This search finds the strain along [0001] under uniaxial stress that gives Mg2ZnO3 (P-3m1) a maximum zone-centre phonon frequency without LO shift of 706.8 cm⁻¹, within 0.9 cm⁻¹. Each run is a rigid-ion Morse calculation in LAMMPS. Calculations are available only at -1, 0, +1 and +2 %.

Starting at -1 %, the value is 718.9 cm⁻¹. Starting from an end of the range gave a value that was too high. All remaining settings lie on one side, and 0 % is next. The result is 713.3 cm⁻¹.

A straight line through the last two runs reaches the target at about +1.2 %. The nearest available setting, +1 %, gives 707.2 cm⁻¹. The result lies close enough to 706.8 cm⁻¹, within the tolerance, and the search is complete.